The aim is to find the share of Ga replaced by In at which AgGaS2 (R-3m) has a refractive index of 2.620, to within 0.010. I use r2SCAN in the unnamed code. Runs are available at 0, 33.3, 66.7 and 100 % and at no other settings.

Starting at 0 %, I get 2.713. My first run used the setting at one end of the range, and its result came out too high. That leaves only settings on one side, so I ran 66.7 % next, which gives 2.579. Drawing a straight line through the last two results puts the target near 46 %. At 33.3 %, the nearest setting, I obtain 2.646. I found no setting that works. The target of 2.620 lies between the results for 33.3 % and 66.7 %, which are neighbours in the list, yet both miss the tolerance. Closest: 33.3 %, with 2.646. Linear interpolation puts the target near 46 %.